For MoS2 (P6_3/mmc), the biaxial strain in the (0001) plane is sought at which the band gap equals 1.195 eV to within 0.005 eV. The runs were made in VASP 6.6.1 with G0W0@PBEsol. The structures used here had been relaxed beforehand with PBE+D3(BJ). Calculations can be carried out only at the following settings: 0, +0.75, +1.5 and +2.25 %.

A first run was made at 0 %, giving 1.224 eV. Since the first run, at an extreme setting, gave a value that was too high, the settings on one side only are left. The next run is made with +1.5 %, giving 1.193 eV. This agrees with the target of 1.195 eV within the tolerance. The search is therefore completed, after two runs. From interpolation between the runs, exactly 1.195 eV is estimated to occur at about +1.403 %.